This part of the data set records a search for the strain along [1-100] under uniaxial stress that brings the density of TaWC2 (R-3m) to 15.123 g/cm³, to within 0.008 g/cm³, using calculations with PBEsol in VASP. Calculations in this data set can be run only at -0.8, 0, +0.8 and +1.6 %, and no intermediate settings are available.

The initial run is made at -0.8 % and gives 15.277 g/cm³. The result up to here was too high. Given that stretching a crystal usually lowers its density, the appropriate next setting was +0.8 %, and it gave 15.170 g/cm³. A straight line through the last two runs reaches the target at about +1.50 %. The nearest available setting is +1.6 %, and the run there gives 15.118 g/cm³. The run at +1.6 % gives 15.118 g/cm³, which meets the target of 15.123 g/cm³. In all, three runs were needed.

The runs described above are summarised in the table that follows, listed in the order in which they were run.

\begin{tabular}{lr}
\hline
strain (\%) & density (g/cm³) \\
\hline
-0.8 & 15.277 \\
0.8 & 15.170 \\
1.6 & 15.118 \\
\hline
\end{tabular}